We want the pressure that brings the lattice parameter a of MgTiO3 (P4mm) to 3.608 Å. A deviation of up to 0.002 Å is accepted. The runs use LDA, in ABINIT 10.8.3. We can only run the calculations at 0, 5, 10 and 15 GPa.

A first calculation at 0 GPa gives 3.657 Å.
The result so far is too high. Physics gives a guide here: pressure usually shortens the lattice parameters. Following it, we choose 5 GPa and obtain 3.648 Å.
Closer, but not there yet. Going further, to 10 GPa, gives 3.632 Å.
A straight line through the last two runs reaches the target at about 17.5 GPa. The nearest setting available is 15 GPa. It gives 3.609 Å.
This is within the tolerance, so the search ends.

The runs above are summarised in the table that follows, in the order in which they were made.

```
pressure (GPa)  a (Å)
0               3.657
5               3.648
10              3.632
15              3.609
```